We looked for the pressure at which the mean nearest-neighbour distance of Al2CoNi (P2_1) comes to 2.375 Å, give or take 0.002 Å. All runs were done with PET-OMat-S in UPET. Runs exist for 0, 3, 6 and 9 GPa and for no other settings.

Starting at 0 GPa, we get 2.402 Å. The value so far is too high. Since pressure usually brings the atoms closer together, the next setting to try is 3 GPa, which gives 2.389 Å.

Drawing a straight line through the last two results puts the target near 6.2 GPa. The nearest setting we can use is 6 GPa, with a result of 2.376 Å. That result is within the tolerance, which ends the search.